Among 12 films that contain magnesium, I looked for an ionisation energy of 3.90 eV to within 0.10 eV, calculating one candidate at a time with r2SCAN+D3(BJ) in VASP 6.6.1. The atomic positions and cells had been relaxed with PBEsol before I ran these calculations.

I started from earlier calculations, which provide the band gap of every candidate, as listed below.

```
candidate        crystal structure                     film  band gap (eV)
MgS(110)                 rock salt                    7.3 Å            2.4
Mg2Si2SO5(100)                   –   12 Å, S at the surface            3.1
MgO(10-10)                wurtzite                   14.3 Å            3.5
MgSiO3(100)                   C2/m                   20.7 Å            4.0
Li2MgPb(0001)             P6_3/mmc                    4.3 Å            0.6
MgZnO2(100)                 Pmn2_1                    9.8 Å            2.6
Mg2ZnCdO4(001)                   –  12 Å, Cd at the surface            0.8
CaMgSi(001)                   Pnma                   16.5 Å            0.2
Mg3Te2S(11-20)               P-3m1                   10.0 Å            1.0
MgSe(10-10)               wurtzite                   14.6 Å            3.2
Mg2Si2SeO5(100)                  –  12 Å, Se at the surface            1.2
MgSnN2(11-20)                  R3m                    3.4 Å            1.5
```

Among films that contain magnesium, earlier results suggest that a larger band gap mostly goes with a higher ionisation energy. That gave me a way to choose. The search opens with MgSe(10-10), whose ionisation energy turns out to be 6.51 eV. Since the value is too high, I chose Li2MgPb(0001), with a band gap of 0.6 eV, which is smaller. The result is 2.81 eV. A linear estimate points to a band gap of roughly 1.4 eV. Among the remaining crystals, MgSnN2(11-20) is closest at 1.5 eV, and its result is 5.56 eV. Drawing a straight line through the last two results, I expect the target near a band gap of 1.0 eV. The closest candidate left is Mg3Te2S(11-20), at 1.0 eV, which gives 4.85 eV. The value is too high, so the next candidate has a smaller band gap: Mg2ZnCdO4(001), at 0.8 eV, giving 4.41 eV. After five runs, the search ends without a match. Going by the results so far and the rule I used to steer the search, the crystal I was after should have a band gap between 0.6 eV and 0.8 eV. Yet none of the candidates I had not tried falls in that range. The closest I came was Mg2ZnCdO4(001), at 4.41 eV.